## Screening crystals that contain zinc for a target minimum direct gap

In this exercise, we search 11 crystals that contain zinc for one with a minimum direct gap of 0.55 eV, to within 0.10 eV. Each candidate is calculated separately with PBEsol in SIESTA. For the geometry, we used structures that had already been relaxed with r2SCAN.

For every candidate, the mean atomic mass is known in advance. Here are the values:

```
candidate	mean atomic mass (u)
Sc4ZnAs4S (R3m)	57.7
Mg4ZnO5 (C2/m)	24.3
ZnWPb2O6 (Fm-3m)	76.0
MgZn4O5 (I-4m2)	36.6
ScZnGaO4 (R3m)	34.9
MgZn4SeS4 (R3m)	49.3
Zn4TeSe2S (Cm)	72.4
Zn4HgTe5 (R3m)	110.0
Zn2Si2SbAsP2 (P1)	55.7
MgZn4O5 (C2/m)	36.6
Na2HfZnO4 (C2/m)	44.2
```

Earlier results for crystals that contain zinc show that those with a higher mean atomic mass mostly have a smaller minimum direct gap. We use this to guide the choice.

For ScZnGaO4, our first candidate, the calculation gives 2.46 eV. Since we are above the target, we move to a higher mean atomic mass and try ZnWPb2O6, with a mean atomic mass of 76.0 u. This gives 2.66 eV. This goes against the rule of thumb: ZnWPb2O6 takes us further from the target. Clearly the mean atomic mass is not the only factor, and the search goes on. Since we are above the target, we move to a higher mean atomic mass and try Zn4HgTe5, with a mean atomic mass of 110.0 u. This gives 0.50 eV. We have found it: Zn4HgTe5, with 0.50 eV, after three runs.